**Locating a required effective electron mass among crystals that contain silicon**

Among 10 crystals that contain silicon, a crystal with an effective electron mass of 0.227 mₑ, within 0.020 mₑ, is sought. Candidates are calculated one after another with LDA, using SIESTA. All calculations used structures that had previously been relaxed with PBEsol.

The table below lists the minimum direct gap of each candidate, as obtained in earlier calculations.

```
candidate	minimum direct gap (eV)
Li2CdSiSe4 (I-4)	2.46
Si3GeO8 (C2/m)	3.68
Si2PbN4 (Pm)	0.88
Zr2TiSiO8 (I-4)	3.38
SnSiO4 (I-4m2)	2.53
SiGeSn2O8 (I-4)	1.41
Al2SiGeO7 (Cm)	3.53
Al4SiO8 (C2/m)	4.51
SiO2 (P4_32_12)	5.53
HfSiSn2O8 (Cmm2)	1.82
```

Earlier results show a trend for crystals that contain silicon: those with a larger minimum direct gap mostly have a larger effective electron mass. Candidates are chosen with this in mind.

The search starts with SnSiO4, for which the calculation gives 0.324 mₑ.

To bring the result down, a candidate with a smaller minimum direct gap is needed. The next calculation is for Li2CdSiSe4, with a minimum direct gap of 2.46 eV, and gives 0.235 mₑ.

The target is met by Li2CdSiSe4, with 0.235 mₑ, after two runs.